The mean nearest-neighbour distance of Co2Ni2Pt (R3m) as a function of biaxial strain in the (11-20) plane

The search concerns Co2Ni2Pt (R3m) and asks which biaxial strain in the (11-20) plane brings its mean nearest-neighbour distance to 2.477 Å, within 0.002 Å. The answer is obtained from PBEsol calculations in the unnamed plane-wave code. Calculations are available only at 0, +1.2, +2.4 and +3.6 %.

A first calculation at 0 % yields 2.458 Å. So far the result is too low. It is known that stretching a crystal usually moves its atoms apart. The search therefore moves to +2.4 %, and the result there is 2.478 Å. This is within the tolerance of the target, and the search ends here. If interpolated between the runs, a value of exactly 2.477 Å is obtained at approximately +2.28 %.